### Finding the biaxial strain in the (001) plane that gives BaTiO3 (cubic perovskite) a chosen volume per atom

We want the volume per atom of BaTiO3 (cubic perovskite) to come to 12.517 Å³, within 0.020 Å³, and ask which biaxial strain in the (001) plane achieves this. The answer comes from r2SCAN calculations in VASP 6.6.1. The choice is restricted to -2.4, -1.6, -0.8 and 0 %, since these are the only settings at which a run can be made.

At 0 %, the starting point, the result is 12.776 Å³.

So far the value is too high. Physics gives a clear hint here: stretching a crystal usually gives it more volume. Following that hint, we move to −0.8 % and obtain 12.647 Å³.

By a straight-line estimate from the two latest runs, we need about −1.61 %. The closest setting is −1.6 %, which gives 12.520 Å³.

This is within the tolerance, and the search ends here after three runs.